The question is which of 9 crystals that contain silver has an effective electron mass of 0.34 mₑ, within 0.02 mₑ. To answer it, the effective electron mass is calculated with GLLB-SC in GPAW, one candidate after the other. The structures used here come from an earlier relaxation with r2SCAN. For each candidate, the minimum direct gap is already available from earlier calculations.

| candidate | structure | minimum direct gap (eV) |
|---|---|---|
| Ag3SnP7 | P2_1/m | 1.171 |
| Cs2InAgF6 | Fm-3m | 5.110 |
| Rb5AgTe3 | P-62m | 3.651 |
| GaAgTe2 | I-42d | 0.805 |
| AgGaS2 | I-42d | 2.305 |
| GaAgSe2 | I-42d | 1.112 |
| RbIn2AgBr8 | P-1 | 2.188 |
| YAgTeS | Pmm2 | 1.413 |
| RbAgO | I4/mmm | 3.625 |

Within crystals that contain silver, those with a larger minimum direct gap have mostly shown a larger effective electron mass in earlier results, and this guides the search.

The first candidate is YAgTeS, and its effective electron mass comes out as 0.46 mₑ.

Since the value is too high, we turn to GaAgSe2, with a smaller minimum direct gap of 1.112 eV. The result is 0.09 mₑ.

A linear estimate from the last two results places the target near a minimum direct gap of 1.315 eV. The closest remaining candidate is Ag3SnP7 (1.171 eV), which yields 0.34 mₑ.

With this result, the search has found its crystal after three runs.